Which of 11 crystals that contain gallium comes to a band gap of 0.845 eV, within 0.100 eV, was determined through successive HSE06@PBE calculations in GPAW 26.7.0, one candidate per run. Before the calculations, the structures were relaxed with PBE. The candidates are listed below together with their known mean atomic masses.

| candidate | structure | mean atomic mass (u) |
|---|---|---|
| Al2Ga3BN6 | P3m1 | 30 |
| Na2AlGaO4 | P-3m1 | 26 |
| AlGaBSb3 | C222_1 | 79 |
| GaInN2 | Ima2 | 53 |
| Ga2CS | P3m1 | 46 |
| AlGa2InAs4 | Cm | 73 |
| KGaF4 | I4/mcm | 31 |
| Ga2Te2S | Cc | 85 |
| Al3GaIn4S12 | R3 | 50 |
| AlGa5As6 | C222 | 69 |
| GaBiO3 | R-3c | 65 |

Among crystals that contain gallium, a higher mean atomic mass has in earlier results mostly gone with a smaller band gap, which served as a guide in choosing the next candidate.

A calculation for AlGa5As6, the first candidate, yields 1.029 eV. The result lies above the target, and the search moves to a higher mean atomic mass. For AlGa2InAs4 (73 u) the calculation yields 0.891 eV. Its result meets the target of 0.845 eV within the tolerance, which identifies it as the crystal sought.